### Searching crystals that contain hydrogen for a target elastic constant C11

Among 9 crystals that contain hydrogen, one with an elastic constant C11 of 134 GPa is sought, within 5 GPa. The candidates are calculated one by one with PET-OMat-S in UPET. Earlier calculations give the volume per atom for every candidate. They are listed here.

```
candidate                  volume per atom (Å³)
Li4GaH4 (I4/m)                             9.81
NiH (rock salt)                            6.40
KNbH3 (cubic perovskite)                  13.35
KH (rock salt)                            23.17
ScH2 (fluorite)                            9.11
SrAuH3 (cubic perovskite)                 12.47
KCuH3 (cubic perovskite)                  10.33
SrMg2SnH8 (P-3m1)                         16.59
Mg3H3N (Pm-3m)                            10.74
```

Candidates are chosen with one trend in mind. In earlier results for crystals that contain hydrogen, those with a larger volume per atom mostly show a lower elastic constant C11.

The search starts with KCuH3. The result is 89 GPa.

The value is too low. The next crystal, NiH, has a smaller volume per atom of 6.40 Å³. The result is 274 GPa.

The last two results, joined by a straight line, suggest a volume per atom of about 9.37 Å³. ScH2 is nearest among those left, at 9.11 Å³. It gives 132 GPa.

This crystal reaches 134 GPa within the tolerance. The search stops here.